At what shear strain between [001] and [010] does the mean nearest-neighbour distance of HfTiSi3Ge (C2) come to 2.604 Å, within a tolerance of 0.001 Å? This is settled by calculations at the rev-vdW-DF2 level in CP2K 2026.2. Calculations are, however, available only at 0, +1.5, +3 and +4.5 %, so the answer must be drawn from these settings alone.

We begin at 0 %, which gives 2.621 Å. At the extreme setting tried first, the value came out too high. This leaves only the settings on one side of it, and of these +3 % is the next to be tried, yielding 2.610 Å. Taking the last two results to lie on a straight line gives an estimate of about +4.6 %, and the run is made at the nearest available setting, +4.5 %. It gives 2.604 Å. This falls within the tolerance, and the search concludes after three runs.